For Cs2Pb2I3Br3 (Pmmm), the goal is a lattice parameter c of 12.5208 Å within 0.0200 Å, and r2SCAN calculations in the unnamed plane-wave code are used to find the pressure that achieves it. Runs were possible at 0, 0.5, 1 and 2 GPa and at no other settings, which limits the question to these points.

At 0 GPa, the initial run gives 12.7314 Å.

The value so far was too high. Because pressure usually shortens the lattice parameters, the next run used 0.5 GPa, which gave 12.6194 Å.

A straight line through the last two runs reaches the target at about 0.94 GPa. The nearest available setting is 1 GPa, which gives 12.5190 Å.

The value is therefore acceptable, and the search concludes after three runs in total.